## Target change in volume per atom of NbRu3 (Cu3Au type): search over the pressure

The change in volume per atom of NbRu3 (Cu3Au type) is to be brought to −3.65 %, within 0.10 %, by choosing the pressure. Calculations use MACE-MPA-0 in MACE 0.3.16. Only the settings 2.5, 5, 7.5 and 10 GPa are available for calculation.

At 5 GPa, the first run yields −1.92 %. The result is above the target. A second run at 2.5 GPa is needed to find the direction. It gives −0.99 %. A linear estimate from the last two runs places the target near 9.7 GPa. The run at 10 GPa, the nearest available setting, gives −3.62 %. This is within the tolerance. The search is complete.

The table below lists all runs described above in the order in which they were made.

```
pressure (GPa)  change in volume (%)
5                              −1.92
2.5                            −0.99
10                             −3.62
```